## Screening crystals of four elements by mean nearest-neighbour distance

Which of these 11 crystals of four elements reaches a mean nearest-neighbour distance of 2.33 Å, within 0.04 Å? We find out by running PBE in the unnamed plane-wave code on one candidate after another.

The table below gives the mean atomic mass of each candidate, which is known beforehand.

```
candidate,mean atomic mass (u)
Y2TaSbO8 (Cm),50.71
ZrHfCN (Pmn2_1),73.93
Lu2TaPO8 (Cm),57.49
TaAlSn2O6 (P4/mmm),54.13
Na2Ta2S3O3 (R3),55.21
Zn4Cu4AsP3 (P-43m),56.96
NaVH3O (P-1),15.49
Sr4Al2PN (Amm2),56.18
Cs4TiGeCl12 (R-3m),59.86
CsNiAs2Te7 (C2),112.24
Ti4CrFe2Ni (R3m),51.73
```

We can use a trend from earlier results. For crystals of four elements, the mean nearest-neighbour distance is mostly larger where the mean atomic mass is higher.

First up is NaVH3O, with a mean nearest-neighbour distance of 1.86 Å.

Below the target, so we choose Y2TaSbO8, whose mean atomic mass of 50.71 u is higher, and obtain 2.02 Å.

That is too low, so next we take a crystal with a higher mean atomic mass: ZrHfCN, whose mean atomic mass is 73.93 u. It gives 2.30 Å.

That matches 2.33 Å within the tolerance, so this crystal is our answer.